The formation energy of crystals of space group Imm2 that contain oxygen and the choice of a candidate

The aim is to find, among 10 crystals of space group Imm2 that contain oxygen, one with a formation energy of −0.8950 eV/atom within 0.0700 eV/atom. Candidates are calculated one at a time with LDA in CP2K. The following table lists the mean atomic mass of each candidate, which is already known.

```
candidate   mean atomic mass (u)
Zr2SiGeO8                   34.3
Mg2Cu3O5                    31.9
Ca3ZnO4                     31.2
Mg2Cd3O5                    46.6
Mg2Hg3O5                    73.0
CsK3Ag4O4                   62.1
ZnCdSn2O4                   59.9
SiGeSn2O8                   38.8
ZrSiGeSnO8                  36.6
Cs3KAg4O4                   77.8
```

For crystals of space group Imm2 that contain oxygen, previous results indicate that the formation energy is mostly higher where the mean atomic mass is higher. Candidates are chosen accordingly.

1. The search begins with ZnCdSn2O4. Its formation energy is calculated as −1.1706 eV/atom.
2. This is too low, so a crystal with a higher mean atomic mass is taken next: Mg2Hg3O5, whose mean atomic mass is 73.0 u. It gives −1.2970 eV/atom.
3. The result for Mg2Hg3O5 moved away from the target, contrary to the rule of thumb. The mean atomic mass therefore does not decide the matter alone. The search continues. Since the result is too low, Cs3KAg4O4 is chosen next for its higher mean atomic mass of 77.8 u. The result is −0.8765 eV/atom.

This crystal is the one sought, and the search ends here.